# Reaching a set minimum direct gap in CdSe (wurtzite) by adjusting the pressure

This section searches for the pressure at which CdSe (wurtzite) has a minimum direct gap of 1.401 eV, within 0.006 eV. The runs use HSE06 in PySCF 2.15.1. Before these calculations, the crystal structures had been relaxed with PBEsol. Results are available for 0, 1, 2 and 3 GPa, and nowhere in between.

The search opens with a run at 0 GPa, which gives 1.310 eV. A first run at the edge of the range gave a value that was too low. Because settings remain on one side only, 1 GPa is tried next. It gives 1.356 eV. A straight line through the last two runs reaches the target at about 2.0 GPa. The nearest available setting is 2 GPa, which gives 1.398 eV. That result is close enough to 1.401 eV, and the search stops after three runs.